# Finding the share of Bi replaced by Sb that gives MgBi2O6 (P4_2/mnm) a target volume per atom

We search for the share of Bi replaced by Sb that sets the volume per atom of MgBi2O6 (P4_2/mnm) to 11.446 Å³ within 0.070 Å³. Each run uses r2SCAN+D3(BJ) in the unnamed code. Calculations are available only at 0, 25, 50, 75 and 100 %.

The first run, at 50 %, gives 11.844 Å³.

This value is too high. One run does not show the direction, so we try 25 %. It gives 12.211 Å³.

We draw a straight line through the last two results. It reaches the target at about 77 %. At 75 %, the nearest option, we obtain 11.470 Å³.

The target, 11.446 Å³, is thus met within the tolerance. In total the search took three runs.